A crystal with the wanted effective hole mass, picked from crystals of space group Pm

Looking for an effective hole mass of 1.4 mₑ within 0.1 mₑ among 9 crystals of space group Pm, calculating one candidate at a time with PBEsol in VASP 6.6.1. Before these calculations, all structures had been relaxed with PBE.

For a start, here is the band gap of each candidate from earlier calculations.

```
candidate    band gap (eV)
Be2Al3GaO8            3.66
MgZn7O8               0.86
Si13Ge3               0.46
Al2GaInN4             1.54
Al2InBN4              1.96
Zr2As3PS12            0.91
AlGa4In3P8            0.93
Si7SnC8               1.40
Al12SbAs9P2           1.17
```

The choice is guided by earlier results for crystals of space group Pm, where a larger band gap mostly came with a larger effective hole mass. The first run is MgZn7O8, giving 0.5 mₑ. Too low, so we chose Al2InBN4, with a larger band gap of 1.96 eV. It gives 0.6 mₑ. That falls short. Trying a larger band gap with Be2Al3GaO8 (3.66 eV) gives 2.4 mₑ. Stopping the search for now, with the target of 1.4 mₑ not reached. Based on the rule behind the search and the results in hand, the crystal would need a band gap in the range 1.96 eV to 3.66 eV, and none of the remaining candidates is in that range. The closest value came from Al2InBN4: 0.6 mₑ.